# Choice of a crystal with a prescribed linear thermal expansion coefficient at 300 K from crystals of three elements

I searched 12 crystals of three elements for a linear thermal expansion coefficient at 300 K of 8.20 ×10⁻⁶/K within 1.00 ×10⁻⁶/K. The linear thermal expansion coefficient at 300 K of each candidate was computed individually with PBEsol in Quantum ESPRESSO 7.5.

The table below lists the shear modulus of each candidate, taken from earlier calculations.

| candidate | shear modulus (GPa) |
|---|---|
| Y2AsP (P4/mmm) | 58.8 |
| NiIrSi4 (P4/mmm) | 52.8 |
| K2HCl (P4/mmm) | 10.5 |
| RuWSi (half-Heusler) | 86.1 |
| ScVO4 (Cmcm) | 47.3 |
| LaRh2Si2 (I4/mmm) | 86.0 |
| Na7LiS4 (P-43m) | 16.7 |
| Ga4As3P (P-43m) | 45.3 |
| CsRbF2 (P4/mmm) | 12.1 |
| KLaO2 (R-3m) | 38.3 |
| LiYS2 (R-3m) | 32.6 |
| Li4SeS (P4/mmm) | 30.0 |

Among crystals of three elements, a higher shear modulus has mostly gone with a smaller linear thermal expansion coefficient at 300 K in earlier results. This guided the choice of candidates. I began with LiYS2, which gave 20.48 ×10⁻⁶/K. This is too high, so I turned to a crystal with a higher shear modulus: NiIrSi4, whose shear modulus is 52.8 GPa. It gave 8.03 ×10⁻⁶/K. With this result inside the tolerance, this crystal is the one sought, found after two runs.